TiGeO4 (Pmn2_1): finding the thickness of a film with (100) faces that gives a chosen electron affinity

Which thickness of a film with (100) faces brings the electron affinity of TiGeO4 (Pmn2_1) to 4.2 eV, within 0.1 eV? Calculations with PBE, carried out in GPAW 26.7.0, settle this. The crystal structures had been relaxed beforehand with a different method, PBEsol. The settings open to calculation are 4.4, 5.8, 7.3 and 8.7 Å.

Starting at 5.8 Å, we obtain 4.9 eV. With the value above the target, a probe at 8.7 Å follows. It returns 4.2 eV. This meets the target of 4.2 eV within the tolerance. The search stops after two runs.